This entry records the search for a crystal, among 11 crystals that contain oxygen, with an elastic constant C12 of 95.9 GPa, within 4.0 GPa. The elastic constant C12 is calculated with PBEsol in GPAW, one candidate at a time.

The following table lists the volume per atom of the candidates, taken from previous calculations.

<table>
<tr><th>candidate</th><th>structure</th><th>volume per atom (Å³)</th></tr>
<tr><td>YScAl2O6</td><td>P4/mmm</td><td>9.74</td></tr>
<tr><td>SrTiO3</td><td>cubic perovskite</td><td>11.86</td></tr>
<tr><td>SrZrO3</td><td>cubic perovskite</td><td>14.03</td></tr>
<tr><td>CdO</td><td>P4_2/mnm</td><td>16.77</td></tr>
<tr><td>GePbB2O6</td><td>R-3</td><td>11.03</td></tr>
<tr><td>LaO</td><td>rock salt</td><td>16.57</td></tr>
<tr><td>SrHfO3</td><td>cubic perovskite</td><td>13.93</td></tr>
<tr><td>CsNbO3</td><td>cubic perovskite</td><td>13.74</td></tr>
<tr><td>SiO2</td><td>P3_121</td><td>12.86</td></tr>
<tr><td>ZrCu2WO6</td><td>R-3</td><td>11.14</td></tr>
<tr><td>Sr3SnO</td><td>Pm-3m</td><td>26.55</td></tr>
</table>

The search is guided by earlier results for crystals that contain oxygen: in these, a larger volume per atom is mostly accompanied by a lower elastic constant C12.

For the first candidate, SiO2, the calculation yields 8.2 GPa.

Too low. The search turns to YScAl2O6, whose volume per atom of 9.74 Å³ is smaller, and finds 121.0 GPa.

A linear estimate from the two most recent results places the target near a volume per atom of 10.43 Å³. The closest remaining candidate is GePbB2O6 (11.03 Å³), which yields 95.3 GPa.

This is close enough to the target of 95.9 GPa, and the search concludes with this crystal after three runs.